Which of 12 crystals of space group P-3m1 that contain platinum has an elastic constant C13 of 109 GPa, within 5 GPa? Candidates were calculated one after another with SevenNet-l3i5 in SevenNet. Earlier calculations provide the formation energy for every candidate, as given below.

```
candidate   formation energy (eV/atom)
Al2Pt9Ge                       -0.5617
Al3CuPt                        -0.6419
Cs4PtRhF12                     -2.2426
CoPt2Si6                       -0.4739
Cs4NbPtF12                     -2.6739
MnNi9Pt2                       -0.0596
FePt5                           0.0010
MnCo9Pt2                       -0.0117
Cs4PtRuF12                     -2.3073
Rb2ZnPtCl6                     -1.2661
Cs4PtIrF12                     -2.2344
MnPd9Pt2                       -0.0892
```

The choice of the next candidate was based on earlier results for crystals of space group P-3m1 that contain platinum, in which a higher formation energy mostly accompanies a higher elastic constant C13.

We began with Rb2ZnPtCl6, whose elastic constant C13 comes out as 8 GPa. Next, FePt5 was chosen for its higher formation energy of 0.0010 eV/atom, since the previous value was too low. It yields 122 GPa. Assuming a linear relation between the last two points, the target corresponds to a formation energy of roughly -0.1435 eV/atom. Among the candidates left, MnPd9Pt2 is closest at -0.0892 eV/atom, and it yields 110 GPa. The search among crystals stopped here, with the sought crystal identified after three runs.